I looked for a crystal among 11 iron-doped crystals with a change in volume per atom of -0.476 %, give or take 0.060 %. Each candidate was calculated in turn with SevenNet-0 in SevenNet 0.13.0.

I collected the distance to the site's neighbours of the candidates from earlier calculations in this table:

```
candidate	crystal structure	defect	mean distance to neighbours (Å)
BaSnO3	cubic perovskite	Fe-doped, cell of 40 atoms	2.082
W3MoSi8	Cmmm	Fe-doped, cell of 36 atoms	2.540
ZnO	rock salt	Fe-doped, cell of 32 atoms	2.175
CoNi3Si8	Pm-3m	Fe-doped, cell of 48 atoms	2.320
Mg3CdO4	P4/mmm	Fe-doped, −2% biaxial strain in the (001) plane, cell of 32 atoms	2.276
MgRuSn4	I4/mcm	Fe-doped, cell of 24 atoms	2.839
Co13Pt3	P-6m2	Fe-doped, cell of 48 atoms	2.530
AlGaIn2N4	P2_1	Fe-doped, cell of 32 atoms	2.018
MnNi	CsCl type	Fe-doped, cell of 32 atoms	2.524
HfTiPb2O6	Pmm2	Fe-doped, cell of 40 atoms	2.012
GaAs	wurtzite	Fe-doped, cell of 36 atoms	2.295
```

For iron-doped crystals, earlier results point to a pattern: a larger distance to the site's neighbours usually comes with a smaller change in volume per atom. That is what I went by here. I began with Fe-doped HfTiPb2O6 and got 1.298 %. Too high. I moved to Fe-doped W3MoSi8, whose distance to the site's neighbours is larger at 2.540 Å, and got -0.891 %. The linear estimate from the last two points gives a distance to the site's neighbours of about 2.440 Å. Of the remaining crystals, Fe-doped MnNi comes closest at 2.524 Å, with -0.452 %. This crystal fits the target within the tolerance, and I stopped the search after three runs.